Finding the pressure that gives Mg4Zn3O7 (R-3m) the wanted lattice parameter c

I am searching for the pressure that brings the lattice parameter c of Mg4Zn3O7 (R-3m) to 50.868 Å, within 0.030 Å. Each run is a rigid-ion Morse calculation in LAMMPS. The settings open to me are 0, 2, 4 and 8 GPa, and nothing else.

The first run, at 8 GPa, gives 50.361 Å. The current value is too low, and pressure usually shortens the lattice parameters. That points me to 4 GPa, which came out at 50.685 Å. By a straight line through the last two results, the target lies at about 1.7 GPa. I ran the nearest setting, 2 GPa, and got 50.860 Å. Good enough: the result is within tolerance, and I made three runs in total.